The task is to find, among 11 crystals of two elements, one whose mean nearest-neighbour distance equals 2.61 Å within 0.04 Å. Calculations with MACE-MPA-0 in MACE 0.3.16 are done one candidate at a time.

Below, the candidates appear with their known mean atomic mass.

| candidate | structure | mean atomic mass (u) |
|---|---|---|
| NbRu | NiAs type | 97 |
| Ni2Pt | Immm | 104 |
| HfSn | P2_13 | 149 |
| Ga2O3 | P-3m1 | 37 |
| CoAg | Pmmn | 83 |
| Li2Pt | P6_3/mmc | 70 |
| BiSb | P2_1/m | 165 |
| PdSi | P2_13 | 67 |
| VSb2 | I4/mcm | 98 |
| NiO2 | Fd-3m | 30 |
| NbCu | NiAs type | 78 |

Earlier results suggest a rule that holds for crystals of two elements. Where the mean atomic mass is higher, the mean nearest-neighbour distance is mostly larger as well. We follow this rule in choosing candidates. The first candidate is NiO2. Its mean nearest-neighbour distance comes out as 1.88 Å. The result lies below the target. We therefore turn to a crystal with a higher mean atomic mass: Ni2Pt, at 104 u. Its value is 2.58 Å. This is the crystal we were looking for.